Task: among 13 crystals of two elements, find one with a density of 17.47 g/cm³, within 0.50 g/cm³. Each candidate is calculated separately with PBE in VASP. Each candidate's mean atomic mass is given below. It does not need to be calculated:

| candidate | structure | mean atomic mass (u) |
|---|---|---|
| Al3Ag4 | P6/mmm | 73.2 |
| Mg4S | P2_1/m | 25.9 |
| FePt | WC type | 125.5 |
| PbS5 | F-43m | 61.2 |
| Ru2Mo | P6_3/mmc | 99.4 |
| RuSb3 | Cu3Au type | 116.6 |
| Si3Te | P6_3/mmc | 53.0 |
| K2Hf | antifluorite | 85.6 |
| BBr2 | I4_1/amd | 56.9 |
| Si3F | P6_3/m | 25.8 |
| Si2Ge3 | I-4 | 54.8 |
| BeIr | rock salt | 100.6 |
| CuOs2 | P6/mmm | 148.0 |

For crystals of two elements, the mean atomic mass and the density mostly rise together in earlier results, with a higher mean atomic mass going with a higher density. The choice below follows this.

As a first candidate, BBr2 gives 4.70 g/cm³. That is too low, so the next candidate should have a higher mean atomic mass: CuOs2, with 148.0 u. It gives 17.17 g/cm³. The search among the candidates therefore ends with this crystal, whose result lies within the tolerance.